Search log for Al2CuAuSe4 (I-4): which pressure gives a volume per atom of 21.73 Å³, with a tolerance of 0.06 Å³? Each point is an r2SCAN calculation in VASP 6.6.1. Of all possible settings, only 0, 1, 2 and 4 GPa can be used in a run.

At 0 GPa, the first calculation returns 22.84 Å³. Because pressure lowers the volume per atom, a value that is too high means stepping toward 1 GPa. Result: 22.53 Å³.

A straight line through the last two runs reaches the target near 3.6 GPa. The nearest available setting is 4 GPa, which gives 21.72 Å³. Close enough to 21.73 Å³. Done after three runs.